Which of 9 crystals of space group I4mm that contain copper has a density of 8.2 g/cm³, within 0.1 g/cm³? The density is calculated with SevenNet-0 in SevenNet 0.13.0, one candidate at a time.

Candidates with their known mean atomic mass:

```json
[
  {"candidate": "CeCdCuO4", "mean atomic mass (u)": 54.30},
  {"candidate": "CeZnCuO4", "mean atomic mass (u)": 47.58},
  {"candidate": "SrTiCuO4", "mean atomic mass (u)": 37.58},
  {"candidate": "AlIn3Ni2Cu2", "mean atomic mass (u)": 76.99},
  {"candidate": "AlCu2Ag2", "mean atomic mass (u)": 73.96},
  {"candidate": "CuSnO2", "mean atomic mass (u)": 53.56},
  {"candidate": "CdCu2SnO4", "mean atomic mass (u)": 52.78},
  {"candidate": "Cu2AgAuSn2", "mean atomic mass (u)": 111.56},
  {"candidate": "CdCu2GeO4", "mean atomic mass (u)": 47.02}
]
```

Earlier results for crystals of space group I4mm that contain copper show that those with a higher mean atomic mass mostly have a higher density. This guides the choice.

1. The first run, for CuSnO2, gives 5.7 g/cm³.
2. The result is too low. AlIn3Ni2Cu2, with the higher mean atomic mass of 76.99 u, follows and gives 8.2 g/cm³.

So this crystal is the one sought.